At what strain along [111] under uniaxial stress does the volume per atom of SrGe2PbO6 (Fm-3m) reach 11.27 Å³, within 0.01 Å³? We answer this with calculations using r2SCAN in VASP. Only the following settings are available for runs: -1.5, -0.75, 0, +0.75 and +1.5 %.

At 0 %, the starting point, the result is 11.22 Å³. Our current result is too low. We know that stretching a crystal usually gives it more volume, and this tells us to move to +0.75 %. There the value is 11.27 Å³. That is within the tolerance, and the search is complete.